### Finding the biaxial strain in the (11-20) plane that gave MgNi3O4 (Pm-3m) a set volume per atom

Calculations with PBEsol in VASP were used to find the biaxial strain in the (11-20) plane that brought the volume per atom of MgNi3O4 (Pm-3m) to 8.60 Å³, within 0.02 Å³. Runs were possible only at -2.4, -1.2, 0, +1.2 and +2.4 %.

First run at 0 %: 8.83 Å³.

Since the value was too high and stretching a crystal usually gives it more volume, the setting was moved to -1.2 %. That run gave 8.72 Å³.

A linear estimate placed the target at about -2.5 %. The run was made at -2.4 % instead, as the nearest possible setting, and gave 8.61 Å³.

The search ended here, since the result was inside the tolerance. Total: three runs.